Calculations with PBE in CP2K tell us at which thickness of a film with (11-20) faces the electron affinity of Ca3Se2S (P-6m2) equals 2.744 eV within 0.020 eV. The available runs use 4.1, 6.1, 8.2 and 10.2 Å, and nothing lies in between.

Starting at 6.1 Å, we find 2.571 eV.

This is too low, and a single run does not show which way to go. A second run at 10.2 Å gives 2.386 eV.

The last step goes the wrong way, so the next run lies on the other side, at 4.1 Å. It gives 2.746 eV.

The search ends here, since the result matches 2.744 eV within the tolerance.